Our goal was a band gap of 1.103 eV, within 0.020 eV, for Si5SnC6 (Cm). The question was which biaxial strain in the (001) plane gave this, and we found out by calculation with PBE in CP2K. Before these calculations, the crystal structures had been relaxed with PBEsol. We could only run calculations at -1.2, 0, +1.2 and +2.4 %, so we limited the search to these settings.

As a starting point we chose −1.2 %. The result was 0.759 eV.

We had started at one end of the range, and the result there was already too low. Because no setting lay further out on that side, the search could only continue in the other direction. The next run used 0 % and returned 0.908 eV.

The last two runs defined a straight line, which met the target at about +1.6 %. We chose +1.2 % as the nearest setting, and it gave 1.055 eV.

We had moved the right way but not far enough. The next run, further on at +2.4 %, gave 1.099 eV.

This was within the tolerance, so the search stopped here.